**Crystals that contain boron screened for a target density**

This memo describes a search among 14 crystals that contain boron for a crystal whose density is 3.6 g/cm³, within 0.4 g/cm³. Each candidate is calculated in turn with LDA in GPAW.

Each candidate's mean atomic mass is already available and is shown in the table below.

| candidate | structure | mean atomic mass (u) |
|---|---|---|
| B4C | R-3m | 11.1 |
| BAs | wurtzite | 42.9 |
| TaReB4 | P-6m2 | 68.4 |
| YB6 | Pm-3m | 22.0 |
| LuCo3B2 | P6/mmm | 62.2 |
| CuBSe2 | I-42d | 58.1 |
| ZrNbB4 | P6/mmm | 37.9 |
| Al3BSb4 | P-4m2 | 72.3 |
| Re2B | I4/mcm | 127.7 |
| Al3GaB2N6 | P3m1 | 21.4 |
| BAs | zinc blende | 42.9 |
| CoNiB2 | P4/mmm | 34.8 |
| AlBN2 | P-6m2 | 16.5 |
| LuBO3 | R-3c | 46.8 |

Among crystals that contain boron, a higher mean atomic mass has mostly gone together with a higher density in earlier results, and the search uses this to choose the next candidate. The search begins with AlBN2. Its density is 2.3 g/cm³. The result is below the target. We therefore move to a crystal with a higher mean atomic mass, namely YB6 (22.0 u), which gives 3.9 g/cm³. The result lies within the tolerance, which makes this the crystal the search set out to find.